## A screen of crystals of space group P-3m1 by net spin moment per atom

The candidates are 12 crystals of space group P-3m1, and the target is a net spin moment per atom of 2.5 μB, within 0.1 μB. Calculations with PBE in VASP 6.6.1 treat them one at a time. The table below lists the density of states near the Fermi level of every candidate, taken from earlier calculations.

```json
[
  {"candidate": "Eu2O3", "DOS within 0.2 eV of the Fermi level (states/eV per atom)": 1.57},
  {"candidate": "MnCuTe2", "DOS within 0.2 eV of the Fermi level (states/eV per atom)": 0.46},
  {"candidate": "Cs2BaTiS4", "DOS within 0.2 eV of the Fermi level (states/eV per atom)": 0.79},
  {"candidate": "CdCu2SnO4", "DOS within 0.2 eV of the Fermi level (states/eV per atom)": 0.45},
  {"candidate": "TaMnP2", "DOS within 0.2 eV of the Fermi level (states/eV per atom)": 0.52},
  {"candidate": "Rb2RuF6", "DOS within 0.2 eV of the Fermi level (states/eV per atom)": 0.74},
  {"candidate": "VCuS2", "DOS within 0.2 eV of the Fermi level (states/eV per atom)": 0.97},
  {"candidate": "FePd2", "DOS within 0.2 eV of the Fermi level (states/eV per atom)": 0.81},
  {"candidate": "FeNi2Ir", "DOS within 0.2 eV of the Fermi level (states/eV per atom)": 1.31},
  {"candidate": "YScV2O6", "DOS within 0.2 eV of the Fermi level (states/eV per atom)": 0.32},
  {"candidate": "Co3Ni2Ag", "DOS within 0.2 eV of the Fermi level (states/eV per atom)": 1.20},
  {"candidate": "MnCrTe2", "DOS within 0.2 eV of the Fermi level (states/eV per atom)": 0.62}
]
```

Among crystals of space group P-3m1, a higher density of states near the Fermi level mostly goes with a larger net spin moment per atom, according to earlier results. The search uses this trend to pick the next candidate. The search opens with YScV2O6, at 0.3 μB. The next candidate, Eu2O3, has a higher density of states near the Fermi level of 1.57 states/eV per atom, chosen because the last result was too low. Its result is 2.4 μB. This is the crystal that matches 2.5 μB, found after two runs.